**Determination of the strain along [001] under uniaxial stress required for a target uniaxial stress in GeSn2N4 (P2_1/m)**

Calculations at the MACE-MPA-0 level with MACE were used to find the strain along [001] under uniaxial stress for which the uniaxial stress of GeSn2N4 (P2_1/m) equals -1.2 GPa to within 0.2 GPa. The search is limited to the values -2, -1, +1 and +2 %, at which calculations can be performed.

At +2 %, a value of 2.1 GPa was obtained.

The value obtained so far was too high. Since more stretching needs more tensile stress, the search moved to -1 %, which gave -1.1 GPa. At -1 %, the value of -1.1 GPa agrees with the target of -1.2 GPa, so no further runs were needed beyond these two runs.